Target: a volume per atom of 10.84 Å³ ± 0.06 Å³ for GeSnO4 (Cmmm). Runs with PBE in VASP vary the biaxial strain in the (010) plane until the target is met. Runs are possible only at -3, -1.5, 0, +1.5 and +3 %.

At -3 %, the first result is 10.58 Å³. The value so far is too low. Since stretching a crystal usually gives it more volume, the next run uses 0 %. It gives 11.16 Å³. The linear estimate from the last two runs is about -1.7 %. We run at -1.5 %, the closest available setting, and get 10.86 Å³. The setting -1.5 % meets the target with 10.86 Å³.